For AlTlSb2 (P-4m2), we seek the shear strain between [100] and [001] that yields a mean nearest-neighbour distance of 2.7186 Å to within 0.0007 Å, by means of PET-OMAD-S calculations in UPET. Runs are available exclusively at 0, +1.5, +3 and +4.5 %, and no intermediate settings were examined.

Starting at 0 %, we obtain 2.7282 Å. The starting setting lay at the end of the available range and produced a value that was too high. Only settings on one side are thus admissible, and +3 %, tested next, gives 2.7188 Å. The result agrees with 2.7186 Å to within the tolerance, so the search ends here, after two runs in total.